For SiGe8C7 (P3m1), we ask which pressure gives a lattice parameter a of 2.912 Å, with a tolerance of 0.001 Å, and answer it with r2SCAN+rVV10 runs in VASP. Runs can be performed at 0, 0.5, 1, 1.5 and 2 GPa, but not at any intermediate setting.

Our first run is at 0 GPa and gives 2.922 Å. The result so far is too high. Since pressure usually shortens the lattice parameters, we move to 0.5 GPa, which gives 2.916 Å. A linear estimate from the last two results points to about 0.83 GPa, so we run at 1 GPa and obtain 2.912 Å. This matches the target of 2.912 Å within the tolerance, so the search ends.